## Screening of crystals of space group C2/m that contain oxygen for a prescribed net spin moment per atom

The net spin moment per atom is calculated with PBE+U in VASP 6.6.1 for one candidate at a time, until one of 12 crystals of space group C2/m that contain oxygen gives 0.60 μB within 0.05 μB.

Values of volume per atom already calculated for the candidates are collected in the following table.

| candidate | volume per atom (Å³) |
|---|---|
| Li2Mn3CoO8 | 10.09 |
| NiMoO4 | 12.64 |
| V3ZnAg4O8 | 12.91 |
| RbK2CrO3 | 19.83 |
| Fe7IrO12 | 10.74 |
| Mn3FeSn2O8 | 12.77 |
| TaFe2Ag3O6 | 12.89 |
| LiMn3O4 | 10.50 |
| LaMn6CoO12 | 10.76 |
| ScV2CrO8 | 12.92 |
| BaSr2V2O6 | 15.25 |
| K2Ni2O3F2 | 17.18 |

The choice is guided by a trend seen in earlier results for crystals of space group C2/m that contain oxygen: as the volume per atom rises, the net spin moment per atom mostly falls.

V3ZnAg4O8 is calculated first, giving 0.06 μB.

Too low. A smaller volume per atom is chosen next, that of Li2Mn3CoO8 (10.09 Å³), which yields 0.71 μB.

From a straight line through the two latest results, a volume per atom of about 10.57 Å³ is expected. Of the remaining crystals, LiMn3O4 (10.50 Å³) is nearest, giving 0.62 μB.

The search among the crystals ends here, since this one fulfils the condition.